Question: at which biaxial strain in its plane does the density of states near the Fermi level of NbS2 (single layer) reach 1.28 states/eV per atom, within 0.02 states/eV per atom? Answered with GFN1-xTB calculations in tblite. Calculations can be done at -3, -1.5, 0, +1.5 and +3 % only.

Starting at 0 %, the result is 1.17 states/eV per atom. The value is below the target, and the direction is not yet known. Second run at +3 % gives 1.33 states/eV per atom. Drawing a straight line through the last two results gives about +2.1 %. +1.5 % is the nearest setting and yields 1.24 states/eV per atom. No available setting is within the tolerance. Between the neighbouring settings +1.5 % and +3 % the result passes 1.28 states/eV per atom, but neither value is near enough. +1.5 % is closer and gives 1.24 states/eV per atom. Drawing a straight line between the two results gives about +2.2 % as the crossing point.